Task: find, among 16 crystals that contain tin, a crystal whose Young's modulus is 65 GPa (tolerance 8 GPa). Method: MACE-MPA-0, program: MACE, one candidate per run. The table gives the volume per atom of the candidates, taken from earlier calculations.

```
candidate	volume per atom (Å³)
CdSnS2 (P4/mmm)	22.874
Mg2SiSnP4 (C2)	23.108
FeNi6Sn (P4/mmm)	12.002
Ag5PdSn2 (Pmm2)	18.892
SnPb2Te4 (Ama2)	37.661
Si6Ge2SnC3 (Cm)	16.406
SrAl2SnO6 (P4/mmm)	10.858
FeCoSn2 (P6/mmm)	17.378
La10Sn6ICl (P-31m)	32.080
Mg2SiSnAs4 (C2)	26.114
Nb8Sn (I4/mmm)	18.652
NaSn3 (Cu3Au type)	26.574
La3Rh3SnSb2 (Amm2)	23.273
SiGe7Sn2C10 (C2)	12.852
MgNi2Sn (Heusler)	14.649
NiAuSn2 (P-31m)	20.700
```

For crystals that contain tin, earlier results indicate that the Young's modulus is mostly lower where the volume per atom is larger. The choice of candidates follows this trend.

SnPb2Te4 is calculated first and gives 12 GPa.

Too low. Next is a crystal with a smaller volume per atom, namely La10Sn6ICl (32.080 Å³), which gives 65 GPa.

The tolerance is met, and the search ends with this crystal.